For NbWSeS3 (P3m1), the question is what biaxial strain in the (0001) plane gives a strain normal to the plane of -0.553 %, within 0.070 %. Runs at different settings were calculated in VASP with PBE+D3(BJ). Calculations can only be carried out at the following settings: -2.4, -1.2, +1.2 and +2.4 %.

The value at -2.4 %, the first setting tried, is 0.548 %. The current result is too high. From physics it is known that a crystal that is stretched in a plane usually gets thinner across it. Following this, the next run used -1.2 % and gave 0.287 %. The last two results suggest, using a straight line, that the target lies at about +2.7 %. The run at +2.4 %, the nearest available setting, gives -0.723 %. The target lies between the results at -1.2 % and +2.4 %, so the next run is at +1.2 %, between the two. It gives -0.358 %. No setting gives a result within the tolerance. The settings +1.2 % and +2.4 % are next to each other, and the target of -0.553 % falls between their results. Of the two, +2.4 % comes closest with -0.723 %, and a linear interpolation places the target at roughly +1.8 %.

Below, the runs are shown together in one table, in the same order as they were carried out.

| strain (%) | normal strain (%) |
|---|---|
| -2.4 | 0.548 |
| -1.2 | 0.287 |
| 2.4 | -0.723 |
| 1.2 | -0.358 |